The aim is to find, among 10 films that contain indium, a crystal whose minimum direct gap comes to 0.861 eV within 0.040 eV. The minimum direct gap of one candidate at a time is calculated with WC in SIESTA 5.4.2. The table below shows the mean nearest-neighbour distance of every candidate, as known from earlier calculations.

```
candidate       crystal structure                     film  mean nearest-neighbour distance (Å)
ScAlInN3(100)                   –  10 Å, Sc at the surface                                 1.97
GaIn2P3(100)                I-4m2                    8.1 Å                                 2.46
In3As2N(100)                 Imm2                    8.0 Å                                 2.31
InBP2(11-20)                  R3m                    7.4 Å                                 2.11
AlInSbN3(100)                   –  10 Å, Sb at the surface                                 1.98
In2O3(0001)                  R-3c                    4.9 Å                                 2.05
AlGaInN3(100)                   –  10 Å, Ga at the surface                                 1.95
AlInAs2(11-20)                R3m                    6.3 Å                                 2.51
CuInS2(110)                 I-42d                    7.9 Å                                 2.31
In2PN(11-20)                 P3m1                    7.8 Å                                 2.23
```

Since earlier results for films that contain indium show that those with a larger mean nearest-neighbour distance mostly have a smaller minimum direct gap, the mean nearest-neighbour distance served as a guide in choosing the next candidate.

The first candidate is ScAlInN3(100), which gives 1.639 eV. The result is too high. A crystal with a larger mean nearest-neighbour distance is chosen next, namely In3As2N(100), with 2.31 Å, and the calculation gives 0.841 eV. This crystal is therefore the one the search was looking for, found after two runs.